# Finding the biaxial strain in the (111) plane that gives MgO (rock salt) a target band gap

We want to find the biaxial strain in the (111) plane at which MgO (rock salt) has a band gap of 4.81 eV, give or take 0.03 eV. The runs use PBEsol in GPAW. Only the following settings are available for runs: -1.6, -0.8, 0, +0.8 and +1.6 %.

We start at 0 % and get 4.61 eV. This is too low. To find out which way the value moves, we make a second run at -1.6 % and get 4.80 eV. The run at -1.6 % gives 4.80 eV, which is close enough to 4.81 eV. That completes the search in two runs.